A target mean nearest-neighbour distance among crystals of space group P-6m2

I have 13 crystals of space group P-6m2 to choose from and want one with a mean nearest-neighbour distance of 2.487 Å, within 0.020 Å. The mean nearest-neighbour distance is calculated with SevenNet-0 in SevenNet, candidate by candidate. As a guide, here is the known mean atomic mass of each candidate.

| candidate | mean atomic mass (u) |
|---|---|
| Nb3MoN4 | 53.84 |
| NiRu5 | 94.01 |
| Sc2AlBiO6 | 42.19 |
| NiCuIr2 | 126.67 |
| TiV2CN2 | 31.63 |
| AlGaIn2S6 | 51.87 |
| TaCo6Mo | 78.81 |
| Al5CuIr | 55.81 |
| LaYSc2O6 | 41.37 |
| CoPdRu2Si2 | 70.61 |
| CrNi3 | 57.02 |
| Ta3W2N5 | 98.06 |
| MnCo3 | 57.93 |

Earlier results for crystals of space group P-6m2 show that those with a higher mean atomic mass mostly have a larger mean nearest-neighbour distance. I use this to guide my choice.

I begin the search with TiV2CN2 and obtain a mean nearest-neighbour distance of 2.112 Å. Since the value is too low, I choose a crystal with a higher mean atomic mass, namely TaCo6Mo at 78.81 u. Its result is 2.485 Å. With this crystal I have found the one with 2.487 Å, after two runs in all.